The aim is to find which of 9 crystals that contain oxygen has an effective electron mass of 0.207 mₑ, within 0.050 mₑ, calculating one candidate at a time with MGGAC in VASP. The crystal structures used here had been relaxed beforehand with HSE06.

Earlier calculations already provide band gap for all candidates, summarised in this table.

```
candidate	structure	band gap (eV)
YTaO4	P2/c	4.8
SrGe2PbO6	Fm-3m	0.6
Nb2MoO8	Cmm2	1.9
LaGa2Ag3O6	C2/m	1.5
Sc2GeSnO7	Cm	4.7
LaAlO3	R-3c	4.7
LaYSi2O7	C2/m	5.6
LaYSi2O7	C2/c	5.5
SrPbO2	P-3m1	1.0
```

Guiding the choice is a rule from earlier results for crystals that contain oxygen: a larger band gap mostly comes with a larger effective electron mass.

The first candidate is Sc2GeSnO7, with an effective electron mass of 0.509 mₑ.

Since the result is above the target, Nb2MoO8 is chosen next for its smaller band gap of 1.9 eV. Its result is 1.594 mₑ.

That is further from the target than before, so the band gap of Nb2MoO8 did not predict it well. The search continues. Since the result is above the target, SrGe2PbO6 is chosen next for its smaller band gap of 0.6 eV. Its result is 0.201 mₑ.

Here the result is within the tolerance around the target 0.207 mₑ, so this is the crystal sought.